PbO (single layer): solving for the biaxial strain in its plane at a given electron affinity

Target: an electron affinity of 2.256 eV for PbO (single layer), give or take 0.010 eV. The setting to find is the biaxial strain in its plane. Calculations are done with PBEsol in the unnamed plane-wave code. The available settings are 0, +0.75, +1.5 and +3 %. There are no runs at any other setting.

At 0 %, the result is 2.049 eV. We started at one end of the settings and landed too low. So the search continues on the only side left, with +1.5 %, giving 2.167 eV. Draw a straight line through the last two points: it hits the target near +2.63 %. We take +3 %, the closest setting, and get 2.263 eV. This lies within the tolerance of the target, and the search is done.